The question here is at which biaxial strain in the (0001) plane the band gap of SnSeS (P3m1) reaches 0.589 eV, within 0.020 eV. We answer it with r2SCAN+D3(BJ) calculations in GPAW 26.7.0. The available settings for this search are -2.4, -1.2, 0, +1.2 and +2.4 %, so the answer has to be taken from these alone.

A first calculation at 0 % gives a value of 0.699 eV. The value is above the target. Since one run alone does not indicate the direction, we try +2.4 %, which gives 0.879 eV. Drawing a straight line through the two most recent points gives roughly −1.5 % for the target. The closest setting we can use is −1.2 %, and it yields 0.593 eV. This is within the tolerance of the target, so the search ends here.